Question: which of 11 crystals of space group P4/nmm has a maximum zone-centre phonon frequency without LO shift of 510 cm⁻¹, within 9 cm⁻¹? The maximum zone-centre phonon frequency without LO shift is calculated with PBE in the unnamed plane-wave code, one candidate at a time. Each candidate has a known mean nearest-neighbour distance from earlier work. The values are these:

| candidate | mean nearest-neighbour distance (Å) |
|---|---|
| YClO | 2.5311 |
| CaCdPF | 2.5493 |
| KMgP | 2.9040 |
| BaIF | 3.0089 |
| BaCdPF | 2.6940 |
| YTiSi | 2.7910 |
| SrCdPF | 2.6165 |
| ZrPtP2 | 2.6355 |
| MoSiAs | 2.5702 |
| CaClF | 2.5741 |
| TaNbN | 2.2285 |

Earlier data on crystals of space group P4/nmm help here. Those with a larger mean nearest-neighbour distance tend to have a lower maximum zone-centre phonon frequency without LO shift. So the mean nearest-neighbour distance points to the next candidate. Start with SrCdPF. Result: 294 cm⁻¹. The value falls short. The choice moves to a smaller mean nearest-neighbour distance: TaNbN, at 2.2285 Å. It gives 560 cm⁻¹. Since the result is too high, the next candidate has a larger mean nearest-neighbour distance. This is CaCdPF, with 2.5493 Å. Its result: 311 cm⁻¹. Since the result is too low, the next candidate has a smaller mean nearest-neighbour distance. This is YClO, with 2.5311 Å. Its result: 504 cm⁻¹. This is the crystal that was sought.